## Tuning the lattice parameter a of Al7NiPt2Ru4 (P4mm) through the pressure

The question is at which pressure the lattice parameter a of Al7NiPt2Ru4 (P4mm) reaches 3.020 Å, to within 0.001 Å. Calculations with VASP at the r2SCAN level are used to answer it. Calculations are, however, available only at 0, 2, 4 and 6 GPa, so the answer must be drawn from these settings alone.

At 6 GPa, the calculation yields 2.992 Å.

Because pressure usually shortens the lattice parameters, a value that is too low indicates which side of the range to explore. The next run, at 2 GPa, yields 3.011 Å.

Taking the last two results to lie on a straight line gives an estimate of about 0.1 GPa, and the run is made at the nearest available setting, 0 GPa. It gives 3.020 Å.

As this is within the tolerance of the target, the search is complete, having required three runs in all.